The band gap of SrGeO3 (R32) depends on the pressure, and HSE06@PBE runs in GPAW are used to find where it reaches 3.570 eV, within 0.040 eV. The crystal structures were relaxed beforehand with a different method, PBE. Runs are available only at the following settings: 0, 5, 10, 15 and 20 GPa.

The initial run is made at 10 GPa and gives 3.234 eV.

With one result too low and no direction known, the next run goes to 20 GPa. It gives 3.554 eV. With this result inside the tolerance, the workflow finishes after two runs.